We determine the biaxial strain in the (110) plane at which the density of LaSbTe (P4/nmm) reaches 6.928 g/cm³ to within 0.020 g/cm³, using PBE calculations performed with VASP 6.6.1. The available runs are restricted to settings of -1.6, -0.8, 0, +0.8 and +1.6 %.

A first calculation is made at +0.8 %, giving 6.745 g/cm³. The current value is too low. As stretching a crystal usually lowers its density, the appropriate next setting is 0 %, for which the calculation returned 6.834 g/cm³. A straight line through the last two runs reaches the target at approximately -0.84 %. The nearest available setting, -0.8 %, gives 6.924 g/cm³. This falls within the tolerance, and the search is accordingly concluded.

The following table summarises all runs in the order in which they were performed.

```
strain (%),density (g/cm³)
0.8,6.745
0,6.834
-0.8,6.924
```